Sought among 12 crystals of space group R-3m that contain phosphorus: a formation energy of -0.30 eV/atom, within 0.04 eV/atom. Candidates are calculated one at a time with PET-OMAD-S in UPET.

Each candidate's mean nearest-neighbour distance is already known from earlier calculations:

| candidate | mean nearest-neighbour distance (Å) |
|---|---|
| Ga2PN | 2.2776 |
| Mg12BiAs6P | 2.6566 |
| SrP2C | 2.0060 |
| Ca2PCl | 2.8472 |
| Al2AsP | 2.5430 |
| K4PCl | 3.1721 |
| K4HgP2 | 2.8876 |
| Rb4HgP2 | 2.9716 |
| In2PN | 2.4757 |
| Al2PN | 2.2168 |
| B2PN | 1.9117 |
| GaP | 2.2852 |

In earlier results for crystals of space group R-3m that contain phosphorus, mean nearest-neighbour distances and formation energies mostly move in opposite directions: a larger mean nearest-neighbour distance usually means a lower formation energy. This guides the choice.

In2PN first. Its formation energy comes out as 0.21 eV/atom.

Above the target, so a larger mean nearest-neighbour distance is tried next. Ca2PCl, at 2.8472 Å, gives -1.71 eV/atom.

A straight line through the last two results gives a mean nearest-neighbour distance of about 2.5744 Å. The nearest candidate left, Al2AsP with 2.5430 Å, gives -0.30 eV/atom.

This crystal is the one looked for, and the search ends here.